Among 14 crystals of space group P4mm, we want one whose elastic constant C12 comes to 42.93 GPa, within 5.00 GPa. Calculations run one candidate at a time with PBE in the unnamed plane-wave code.

The table below lists the mean nearest-neighbour distance for each candidate, taken from earlier calculations.

| candidate | mean nearest-neighbour distance (Å) |
|---|---|
| HfAlCu2 | 2.61 |
| HfTi2Pb3O9 | 2.03 |
| TiSnPb2O6 | 2.06 |
| In2Ag2IBr2Cl | 2.89 |
| Ti2SnPb3O9 | 2.03 |
| Pb2BrClF2 | 2.76 |
| TiAlCu2 | 2.57 |
| Nb2CrWN2 | 2.12 |
| ZrTi2Pb3O9 | 2.03 |
| TiZn2Ni2Au | 2.57 |
| Hf2Si2PCl | 2.64 |
| Hf2Si2PBr | 2.66 |
| Sr2SnSbP2 | 2.68 |
| Hf2Si2PI | 2.68 |

Past results for crystals of space group P4mm point the way: a larger mean nearest-neighbour distance has mostly come with a lower elastic constant C12, and the choice follows from that. We start with Ti2SnPb3O9, which gives an elastic constant C12 of 88.80 GPa. The value lies above the target, and Nb2CrWN2, whose mean nearest-neighbour distance of 2.12 Å is larger, is tried next. The result is 224.58 GPa. The step to Nb2CrWN2 went against expectations and away from the target. The mean nearest-neighbour distance alone does not decide the outcome, and we continue from here. Being too high, this points towards a larger mean nearest-neighbour distance. The candidate In2Ag2IBr2Cl, with a mean nearest-neighbour distance of 2.89 Å, gives 13.15 GPa. A linear estimate based on the last two results gives a mean nearest-neighbour distance of roughly 2.78 Å. Among those left, Pb2BrClF2 is closest at 2.76 Å. Its result is 33.74 GPa. Below the target. Sr2SnSbP2 has a smaller mean nearest-neighbour distance, 2.68 Å, and gives 43.94 GPa. This crystal meets the requirement, which finishes the search after five runs.